## Tuning the minimum direct gap of GaB3N4 (Imm2) by pressure

Which pressure gives GaB3N4 (Imm2) a minimum direct gap of 3.54 eV, within 0.01 eV? This is determined with HSE06@PBE in GPAW. All calculations used structures relaxed earlier with r2SCAN+D3(BJ). Calculations can be run at 0, 2, 4, 6 and 8 GPa only.

The search starts at 0 GPa, with a result of 3.62 eV. The result of the first run, made at an end of the range, is too high. Only settings on one side are left, and 2 GPa comes next, giving 3.55 eV. The target is met at 2 GPa with 3.55 eV, after two runs.